In this example, runs with PET-MAD-S 1.6 in UPET are made at different settings of pressure until the change in volume per atom of SiO2 (P3_121) lies within 0.600 % of -16.493 %. Calculations are available only at the following settings: 3, 6, 9 and 12 GPa.

The first run, at 6 GPa, gives -11.340 %. The target is lower than this. A second run, at 9 GPa, is needed to see in which direction to proceed, and it gives -14.938 %. Continuing in the same direction, the next run is at 12 GPa, giving -17.858 %. Thus no setting qualifies. The target of -16.493 % is bracketed by 9 GPa and 12 GPa, adjacent in the list of settings, and both fall outside the tolerance. Closest: 12 GPa, with -17.858 %. Linear interpolation between the two results: about 10.6 GPa.